The question is which share of Pb replaced by Zn gives PbSe (rock salt) a lattice parameter a of 5.737 Å, to within 0.040 Å. I answered it with PBEsol calculations in GPAW 26.7.0. Runs are only available at 0, 25, 50, 75 and 100 %.

A first run at 0 % gives 6.094 Å. The value from the first run, at the edge of the available settings, is too high. That leaves one direction only, and 25 % gives 5.936 Å. A linear estimate from the last two runs points to about 56 %, so I ran the nearest setting, 50 %: 5.748 Å. This hits the target: 5.748 Å at 50 %, after three runs in total.